Finding the strain along [1-100] under uniaxial stress at which Ge3N4 (P6_3/m) reaches a target minimum direct gap

The task is to tune the strain along [1-100] under uniaxial stress for Ge3N4 (P6_3/m) until its minimum direct gap is 3.45 eV, give or take 0.01 eV. Each run is an HSE06@PBE calculation in GPAW 26.7.0. The atomic positions and cells were first relaxed with PBEsol. Runs are possible only at 0, +1.2, +2.4 and +3.6 %.

Starting at +1.2 % gives 3.55 eV. That is above the target. A single run cannot tell the direction, so we also try +2.4 %. It gives 3.46 eV. Close enough. The search stops after two runs.